# CdF2 (fluorite): finding the pressure that gives the wanted maximum zone-centre phonon frequency without LO shift

The maximum zone-centre phonon frequency without LO shift of CdF2 (fluorite) should come to 345.29 cm⁻¹ (tolerance 2.00 cm⁻¹). The pressure is varied, and each setting is calculated with PET-OMAD-S in UPET 0.3.1. Calculations are limited to 0, 2.5, 5 and 10 GPa.

At 0 GPa the result is 301.00 cm⁻¹. First run used the outermost setting, and the value was too low. That leaves settings on one side only. Next: 2.5 GPa, which gives 313.41 cm⁻¹. Straight-line estimate: 8.9 GPa. The run at 10 GPa, nearest to it, yields 344.73 cm⁻¹. Close enough to 345.29 cm⁻¹. Stopped after three runs.